Determination of the strain along [010] under uniaxial stress at which TiSi (Cmmm) attains a specified uniaxial stress

The question considered is which strain along [010] under uniaxial stress brings the uniaxial stress of TiSi (Cmmm) to 1.3 GPa, with a tolerance of 0.2 GPa. It is answered by PBEsol calculations in VASP. The search is restricted to the computed settings, namely -3, -1.5, +1.5 and +3 %.

The run at +3 %, the first of the series, gives 2.7 GPa.

As more stretching needs more tensile stress, and the value obtained so far was too high, the search continued with +1.5 %. The result was 1.4 GPa. The search therefore ends, having required two runs in total.